### Zr2TeN (Pmm2): the biaxial strain in the (100) plane needed for a wanted density

The aim is to find the biaxial strain in the (100) plane at which Zr2TeN (Pmm2) has a density of 7.309 g/cm³, to within 0.020 g/cm³. I use PET-OMAD-S in UPET. I can run calculations only at the following settings: -3, -1.5, 0, +1.5 and +3 %.

Starting at 0 %, I get 7.509 g/cm³. So far the result is too high. Because stretching a crystal usually lowers its density, the next run used +1.5 %. It gives 7.367 g/cm³. The value moved the right way but stopped short, so I try +3 %, further along. It gives 7.269 g/cm³. I stop here without a hit. The target, 7.309 g/cm³, falls between the results for the adjacent settings +1.5 % and +3 %, and neither result is close enough. I record +3 % as the closest, with 7.269 g/cm³, and a linear estimate of about +2.4 % for the point where 7.309 g/cm³ would be reached.

Below are the runs described above, listed from first to last.

```
strain (%)  density (g/cm³)
0                     7.509
1.5                   7.367
3                     7.269
```